Using VASP with PBEsol, we calculate the density of 9 crystals that contain tungsten one at a time, until one reaches 13.15 g/cm³ within 0.30 g/cm³. Below, every candidate appears with its known mean atomic mass.

```
candidate	mean atomic mass (u)
TaW2CN2 (P3m1)	98.11
NiPtW2 (Pmmm)	155.36
WMo7N8 (P-6m2)	60.47
WSe3 (P-1)	105.19
RuW (Pmma)	142.45
V7WN8 (P-3m1)	40.78
Ru2WN3 (P-6m2)	71.33
W2Mo3 (C2/m)	131.11
Ta2W3CN4 (P-6m2)	98.15
```

Among crystals that contain tungsten, a higher mean atomic mass has mostly gone with a higher density in earlier results, and the search uses this as a guide. First up is V7WN8: 7.84 g/cm³. Since the result falls short, the next pick has a higher mean atomic mass: TaW2CN2 at 98.11 u, yielding 15.68 g/cm³. A linear estimate based on the last two results gives a mean atomic mass of about 79.61 u. Of the remaining crystals, Ru2WN3 is closest at 71.33 u, and its result is 11.72 g/cm³. After three runs, no untried candidate has a mean atomic mass between 71.33 u and 98.11 u, which is the range where the results and the search rule place the wanted crystal. Closest was Ru2WN3, with 11.72 g/cm³.